# Finding the strain along [111] under uniaxial stress that gives BaTe (rock salt) a desired mean nearest-neighbour distance

We want to find the strain along [111] under uniaxial stress at which BaTe (rock salt) has a mean nearest-neighbour distance of 3.483 Å, to within 0.001 Å, using PBE+D3(BJ) calculations in Quantum ESPRESSO. Calculations are available only at the following settings: -4.5, -3, -1.5 and 0 %.

At 0 %, the first run gives 3.488 Å.

The value so far is too high. Since stretching a crystal usually moves its atoms apart, the next setting to try is -1.5 %, which gives 3.483 Å.

This is within the tolerance, so the search ends here after two runs.